Search for the biaxial strain in the (0001) plane at which C (P6_3/mmc) reaches a target minimum optical phonon frequency

It is to be determined at which biaxial strain in the (0001) plane the minimum optical phonon frequency of C (P6_3/mmc) reaches 530 cm⁻¹, within 1 cm⁻¹. This is answered by calculations with PBE in VASP. The available settings are limited to -2, -1, 0, +1 and +2 %, and no runs are possible at other values.

The search is started at 0 %, where 527 cm⁻¹ is found. Because a single run gives no indication of how the setting should be changed to raise the value, a second run is performed at −2 %. The result is 534 cm⁻¹. The last two runs are joined by a straight line, which meets the target at roughly −0.9 %. A run at −1 %, the nearest available setting, yields 530 cm⁻¹. The target is met at −1 %, where the value is 530 cm⁻¹. The search required three runs.

All runs described above are listed in the table below in the order in which they were carried out.

```
strain (%)  min. optical phonon at Γ (cm⁻¹)
0                                       527
−2                                      534
−1                                      530
```